The aim was to find the biaxial strain in the (11-20) plane that brings the strain normal to the plane of Ga7Sb3P4 (R3m) to −0.42 %, within 0.09 %. I calculated it with r2SCAN in VASP 6.6.1. I can only run the calculation at the following settings: -1.5, -0.75, +0.75 and +1.5 %.

My first run was at −1.5 %, and the result is 0.91 %. The current value is too high. From physics, a crystal that is stretched in a plane usually gets thinner across it. The next setting is therefore −0.75 %, and there the value is 0.46 %. A straight line through the two latest runs points to about +0.72 %. The nearest available setting is +0.75 %, where I obtained −0.47 %. I accepted this value, since it lies within the tolerance, and made no further runs.

For reference, I give every run in the table below, in the order of calculation.

```json
[
  {"strain (%)": -1.5, "normal strain (%)": 0.91},
  {"strain (%)": -0.75, "normal strain (%)": 0.46},
  {"strain (%)": 0.75, "normal strain (%)": -0.47}
]
```